# Ionisation energy as a selection criterion for films with (001) faces

This entry seeks a crystal with an ionisation energy of 6.895 eV, within 0.200 eV, among 14 films with (001) faces. Each candidate is calculated in turn with PBE, using Quantum ESPRESSO 7.5.

Earlier calculations give the band gap of every candidate, as set out in the following table.

```
candidate,crystal structure,film,band gap (eV)
MgTi2O5(001),Cmcm,15.2 Å,2.210
SiO2(001),–,"7 Å, O at the surface",3.563
Ge(001),P4_32_12,"8.9 Å, H-capped",1.298
ZnF2(001),rutile,6.3 Å,3.854
SnF2(001),P4_12_12,6.4 Å,2.842
NbAlO4(001),C2/m,18.7 Å,3.222
SrCuO2(001),Cmcm,4.0 Å,0.420
Na4IrO4(001),I4/m,7.1 Å,0.312
BiAsO4(001),I4_1/a,11.9 Å,2.439
Mg4ZnO5(001),Immm,22.6 Å,1.863
ZrSO(001),P2_13,5.7 Å,2.337
ZrTiO4(001),P2/c,7.7 Å,2.466
Li2CO3(001),C2/c,5.8 Å,4.936
BiVO4(001),I4_1/a,11.8 Å,2.298
```

Among films with (001) faces, a larger band gap has mostly gone with a higher ionisation energy in earlier results, and the choice is guided by this.

The search begins with ZnF2(001), which gives 8.301 eV.

The value lies above the target, so ZrTiO4(001), whose band gap of 2.466 eV is smaller, is calculated next, giving 6.203 eV.

From the last two results, a linear estimate suggests a band gap of about 2.924 eV. The remaining candidate nearest to this is SnF2(001) (2.842 eV), giving 5.569 eV.

Contrary to the rule of thumb, SnF2(001) lies further from the target, which shows that the band gap is not all that counts. With the result below the target, SiO2(001) follows, having a band gap of 3.563 eV, which is larger. Its result is 8.074 eV.

A linear estimate from the last two results places the target near a band gap of 3.224 eV. The closest remaining candidate is NbAlO4(001), at 3.222 eV, which yields 6.847 eV.

This crystal meets the target within the tolerance and is the one sought, found after five runs.